Problem: at which pressure does the density of La2ScTiO6 (P4/mmm) reach 6.074 g/cm³, to within 0.010 g/cm³? We answer this with PBE calculations in VASP. Keep in mind that calculations are available only at 0, 1.5, 3, 4.5 and 6 GPa, so the answer has to be one of these settings.

A first run at 6 GPa gives 6.181 g/cm³.

So far the result is too high. Recall that pressure raises the density. Following that, we try 4.5 GPa next and obtain 6.132 g/cm³.

A straight line through the last two runs reaches the target at about 2.7 GPa. The nearest available setting is 3 GPa, which gives 6.081 g/cm³.

The target is met within the tolerance, and the search is complete.